## Substitution energy of cadmium-doped crystals: selection of a candidate

The substitution energy of 11 cadmium-doped crystals is calculated one candidate after another with SevenNet-0 in SevenNet, until one is within 0.2 eV of 1.3 eV. Earlier calculations provide the change in volume per atom for all candidates, as listed below.

```json
[
  {"candidate": "InAs", "crystal structure": "wurtzite", "defect": "Cd-doped, cell of 36 atoms", "change in volume (%)": -0.216},
  {"candidate": "LiMg7", "crystal structure": "P-6m2", "defect": "Cd-doped, +0.5% biaxial strain in the (0001) plane, cell of 24 atoms", "change in volume (%)": -0.686},
  {"candidate": "Ga2InAs2P", "crystal structure": "P3m1", "defect": "Cd-doped, cell of 24 atoms", "change in volume (%)": -0.085},
  {"candidate": "AlGaIn2As4", "crystal structure": "R3m", "defect": "Cd-doped, cell of 32 atoms", "change in volume (%)": 1.235},
  {"candidate": "LiF", "crystal structure": "I4/mmm", "defect": "Cd-doped, +0.5% biaxial strain in the (001) plane, cell of 32 atoms", "change in volume (%)": 7.644},
  {"candidate": "AgSe", "crystal structure": "zinc blende", "defect": "Cd-doped, cell of 32 atoms", "change in volume (%)": -4.978},
  {"candidate": "GaInSbAs", "crystal structure": "R3m", "defect": "Cd-doped, cell of 28 atoms", "change in volume (%)": -0.239},
  {"candidate": "Ta2NbAl12W", "crystal structure": "Pmmm", "defect": "Cd-doped, cell of 32 atoms", "change in volume (%)": 1.141},
  {"candidate": "YInN2", "crystal structure": "Imm2", "defect": "Cd-doped, cell of 32 atoms", "change in volume (%)": -0.767},
  {"candidate": "AlGaInN3", "crystal structure": "P3m1", "defect": "Cd-doped, cell of 36 atoms", "change in volume (%)": 0.180},
  {"candidate": "InN", "crystal structure": "wurtzite", "defect": "Cd-doped, cell of 36 atoms", "change in volume (%)": 0.828}
]
```

The choice was guided by earlier results for cadmium-doped crystals, in which a larger change in volume per atom mostly comes with a higher substitution energy. The first candidate is Cd-doped InAs, with a substitution energy of 0.0 eV. Since the value is too low, the next candidate should have a larger change in volume per atom. Cd-doped Ta2NbAl12W (1.141 %) is chosen and gives 1.4 eV. The result matches the target of 1.3 eV, so this is the crystal sought. The search took two runs.